It was to be found which of 9 crystals of space group I4/m reaches an elastic constant C13 of 41.9 GPa, within 5.0 GPa. For this, the candidates were calculated one at a time with SevenNet-l3i5, using SevenNet. From earlier calculations, the following values of formation energy are available for the candidates:

| candidate | formation energy (eV/atom) |
|---|---|
| Mg4ZnO5 | -2.43 |
| Zr5Se4 | -1.18 |
| Nb4VN5 | -0.93 |
| Ba4CaO5 | -2.54 |
| Hf5Se4 | -1.01 |
| CoNi4 | 0.00 |
| Ta4VN5 | -0.98 |
| Ti5Se4 | -1.09 |
| Hf4CrN5 | -1.47 |

In the search, use was made of earlier results for crystals of space group I4/m, which show that a higher elastic constant C13 is mostly found together with a higher formation energy.

The search was started with Mg4ZnO5, which gave 101.9 GPa. Too high a result was obtained, and the next candidate, Ba4CaO5, was picked for its lower formation energy of -2.54 eV/atom. Its result is 43.6 GPa. This lies within the tolerance, and the search was stopped after two runs, with this crystal as the result.